**Searching crystals of space group R-3m for a chosen band gap**

Among 10 crystals of space group R-3m, we look for a band gap of 2.074 eV, within 0.090 eV. Calculations with rev-vdW-DF2 in VASP handle one candidate at a time.

Previous work has computed the formation energy for each candidate. The table collects these values.

| candidate | formation energy (eV/atom) |
|---|---|
| AlSiSe | -0.51 |
| PbBr2 | -1.14 |
| NiTe | -0.16 |
| CdSnF4 | -2.29 |
| P2Te2S | 0.06 |
| SnPbCl4 | -1.19 |
| ZnPbO2 | -1.17 |
| Sb4Se3 | -0.19 |
| Bi2Sb2S3 | -0.33 |
| SnBi2Te4 | -0.25 |

Past calculations on crystals of space group R-3m point to a trend. A higher formation energy mostly comes with a smaller band gap. This guides the choice of candidates. Starting with Sb4Se3, we get 0.000 eV. This is below the target. A candidate with a lower formation energy should help, and ZnPbO2 has one, at -1.17 eV/atom. Its result is 0.000 eV. The result is too low. The next pick is CdSnF4, with a lower formation energy of -2.29 eV/atom. It returns 2.127 eV. That result is close enough to the target of 2.074 eV. The search ends with this crystal.